# Volume per atom among crystals of space group R-3m

Using PET-OMat-S+D3(BJ) in UPET, we calculate the volume per atom of 9 crystals of space group R-3m one by one until we find a volume per atom of 8.29 Å³ within 0.60 Å³. As a guide we use the mean atomic mass, known for all candidates and listed below.

| candidate | mean atomic mass (u) |
|---|---|
| ZrIN | 77.38 |
| Ba2SO | 80.68 |
| CdI2 | 122.07 |
| RbGdS2 | 76.71 |
| B6P | 13.69 |
| CdBr2 | 90.74 |
| Cs2BrCl | 95.29 |
| NiBr2 | 72.83 |
| CdCl2 | 61.10 |

For crystals of space group R-3m, earlier results suggest a simple rule: a higher mean atomic mass usually means a larger volume per atom. We let this rule steer the search.

1. Starting with CdCl2, we find a volume per atom of 25.21 Å³.
2. That is too high, so the next candidate has a lower mean atomic mass: B6P, with 13.69 u. It gives 8.57 Å³.

This is the crystal that meets the target of 8.29 Å³, so the search is complete.